At which pressure does the mean nearest-neighbour distance of Ti2PN (P4/mmm) reach 2.290 Å, within 0.002 Å? MACE-MPA-0 calculations in MACE answer this. The answer is limited to the computed settings, which are 0, 3, 6, 9 and 12 GPa.

At 0 GPa, the starting point, the result is 2.306 Å.

The current result is too high, and pressure usually brings the atoms closer together. The search therefore moves to 6 GPa. This gives 2.286 Å.

Runs at 0 GPa and 6 GPa bracket the target. A run at 3 GPa gives 2.296 Å.

Between the neighbouring settings 3 GPa and 6 GPa, the result crosses the target of 2.290 Å, but both values miss the tolerance. Closest is 6 GPa, giving 2.286 Å. A straight line through the two results meets the target at roughly 4.8 GPa.